**Finding the strain along [001] under uniaxial stress that gives MgCdW2O8 (P2) a chosen band gap**

We want the strain along [001] under uniaxial stress at which MgCdW2O8 (P2) has a band gap of 3.50 eV, give or take 0.01 eV, and find it with r2SCAN in VASP 6.6.1. Only the settings 0, +1.2, +2.4 and +3.6 % are available for runs.

Starting at 0 %, the result is 3.55 eV. The first run used the setting at one end of the range, and its value came out too high. That leaves only the settings on one side, so +1.2 % is tried next. It gives 3.54 eV. The direction was right but the step too short. A run further on, at +3.6 %, gives 3.45 eV. A straight line through the last two runs reaches the target at about +2.3 %. The nearest available setting is +2.4 %, which gives 3.50 eV. That is close enough to the target of 3.50 eV, and the search stops after four runs.

All of the runs above are collected in the following table, in the order in which they were made.

```
strain (%)  band gap (eV)
0                    3.55
1.2                  3.54
3.6                  3.45
2.4                  3.50
```